Using MACE-MPA-0+D3(BJ) in MACE, we calculated the mean nearest-neighbour distance of one candidate at a time, looking among 11 crystals that contain lanthanum for a value of 1.935 Å within 0.010 Å.

The mean atomic mass of each candidate was already known and was listed in the table below.

```
candidate           mean atomic mass (u)
KLaC2O6 (Cm)                          30
LaNb2AlO8 (C2)                        40
LaNbPb2O6 (Amm2)                      74
KLaHf2O6 (P4/mmm)                     63
LaLuO3 (P2_1/m)                       72
SrLaZnSbO6 (F-43m)                    51
La2TaNbO8 (P2)                        57
La4SeSO12 (C2)                        48
LaTaSn2O6 (C2/m)                      65
LaSbO4 (Pbcn)                         54
CsLaZrHfO6 (Amm2)                     64
```

Among crystals that contain lanthanum, earlier results showed that the mean nearest-neighbour distance was mostly larger where the mean atomic mass was higher. The search followed this trend. For the first candidate, LaLuO3, the calculation gave 2.242 Å. Being too high, the result led to the choice of SrLaZnSbO6, a crystal with a lower mean atomic mass of 51 u, which yielded 2.150 Å. Since the last result was too high, a candidate with a lower mean atomic mass was taken. For KLaC2O6 (30 u), 1.550 Å was obtained. A straight line through the last two results put the target at a mean atomic mass of about 43 u. Of the remaining candidates, LaNb2AlO8 came nearest, at 40 u, and gave 1.929 Å. This crystal met the target within the tolerance, and the search ended after four runs.